This search looks for a crystal among 11 crystals of space group R3m that contain selenium whose mean nearest-neighbour distance comes to 2.508 Å, to within 0.010 Å. Each is calculated in turn with AM05 in SIESTA. Candidates with their known mean atomic mass:

| candidate | mean atomic mass (u) |
|---|---|
| CuAsSe2 | 74.1 |
| Mg3Cd4Se5S2 | 70.1 |
| MgZn4Se2S3 | 54.0 |
| Mg3ZnTe3Se | 75.0 |
| Ca2SeSO2 | 37.2 |
| ZnCd3Te3Se | 108.0 |
| Zn2TeSe | 84.3 |
| ZnHgSe2 | 106.0 |
| Hg2TeSe | 151.9 |
| CdHgTeSe | 129.9 |
| Cd2TeSe | 107.8 |

Earlier results for crystals of space group R3m that contain selenium show that a higher mean atomic mass mostly comes with a larger mean nearest-neighbour distance. This guides the choice of candidate.

Starting with ZnCd3Te3Se, the mean nearest-neighbour distance comes out as 2.670 Å. The result is above target, so Zn2TeSe, with a lower mean atomic mass of 84.3 u, is next. It gives 2.517 Å. The result is close enough to 2.508 Å, so this crystal is the one. Search finished.